For Sb4Te3Se3 (Cm), the volume per atom is to be brought to 28.336 Å³ within 0.040 Å³ by choosing the biaxial strain in the (001) plane. Runs use LDA in CP2K. Runs are possible only at -2.25, -1.5, -0.75 and 0 %.

At 0 %, the first calculation gives 28.576 Å³. So far the result is too high. It is known that stretching a crystal usually gives it more volume. The search therefore moves to −1.5 %, which gives 28.100 Å³. The last two runs, joined by a straight line, point to about −0.76 %. The run is made at −0.75 %, the nearest setting, and gives 28.333 Å³. Target met. −0.75 % gives 28.333 Å³, after three runs in all.